### Finding the pressure that gives Sr3SbAs (Pm-3m) the wanted change in volume per atom

At which pressure does the change in volume per atom of Sr3SbAs (Pm-3m) reach −2.27 %, within 0.30 %? I ran revTPSS calculations in VASP 6.6.1 to find out. The settings we could run are 0.5, 1, 1.5 and 2 GPa. Nothing in between was computed.

The first calculation, at 1 GPa, gives −3.05 %. That's too low, and one run doesn't show which way to go, so the next is at 1.5 GPa. It gives −4.43 %. A straight line through the last two runs reaches the target at about 0.72 GPa. The nearest available setting is 0.5 GPa, which gives −1.58 %. Between 0.5 GPa and 1 GPa there is no other setting, and the target of −2.27 % sits between their results. Neither is within the tolerance. The nearer one is 0.5 GPa, giving −1.58 %. Drawing a straight line between the two gives about 0.73 GPa for the target.